At what biaxial strain in the (001) plane does the volume per atom of MgZnAl4O8 (F-43m) reach 9.458 Å³, to within 0.010 Å³? In this example we answer that question with rigid-ion Morse calculations in LAMMPS. You cannot pick any setting you like, though. A run can be carried out at 0, +1.2, +2.4 and +3.6 % only.

Starting at +1.2 %, we obtain 9.427 Å³. At the moment the value is too low. It helps to recall that stretching a crystal usually gives it more volume. Following this, we choose +3.6 %, and the result is 9.547 Å³.

The target lies between the results at +1.2 % and +3.6 %, so we try +2.4 %, which lies between them. It gives 9.491 Å³. The settings +1.2 % and +2.4 % are neighbours, and the target of 9.458 Å³ lies between their results, but neither result is within the tolerance. The closest is +1.2 %, with 9.427 Å³. A straight line between the two results would reach the target at about +1.8 %.

The runs discussed above are collected in the table below, in the order in which they were carried out.

```
strain (%)	volume per atom (Å³)
1.2	9.427
3.6	9.547
2.4	9.491
```